### A prescribed band gap for La3YO6 (R-3) and the biaxial strain in the (0001) plane required to reach it

It is asked at which biaxial strain in the (0001) plane the band gap of La3YO6 (R-3) reaches 4.15 eV, within 0.01 eV. The question is answered by calculations with SCAN in VASP 6.6.1. The structures used here had previously been relaxed with PBE. The settings open to calculation are restricted to -3, -2, -1 and 0 %.

A first calculation is made at 0 %, giving 4.26 eV. The first run was made at the outermost setting available, and the value it gave lies above the target. Only settings on one side therefore remain, and the next run is made at -1 %, which gives 4.23 eV.

A linear estimate from the last two runs places the target at about -3.7 %. The run is therefore made at -3 %, the nearest available setting, and yields 4.14 eV. The deviation from the target of 4.15 eV is within the tolerance, so the search stops here, after three runs in all.